A chosen maximum zone-centre vibration frequency for InSb (zinc blende), reached by varying the share of In replaced by Ga

At which share of In replaced by Ga does the maximum zone-centre vibration frequency of InSb (zinc blende) reach 191.30 cm⁻¹, within 2.00 cm⁻¹? Calculations with r2SCAN in VASP should answer this. Calculations can be done at 0, 25, 50, 75 and 100 % and at no other setting.

The first run, at 100 %, gives 221.91 cm⁻¹. Too high on the first run, at the edge of the range. Only one direction is left to search. With 75 %, the result is 209.28 cm⁻¹. A linear estimate from the last two points puts the target near 39 %. We run the closest available setting, 50 %, and get 200.02 cm⁻¹. Drawing a straight line through the last two results gives roughly 26 %. The nearest setting we can use is 25 %, and it gives 191.63 cm⁻¹. Good enough. The search is finished.

Here are the runs from this text, listed in order.

```
share replaced (%),max. vibration at Γ (cm⁻¹)
100,221.91
75,209.28
50,200.02
25,191.63
```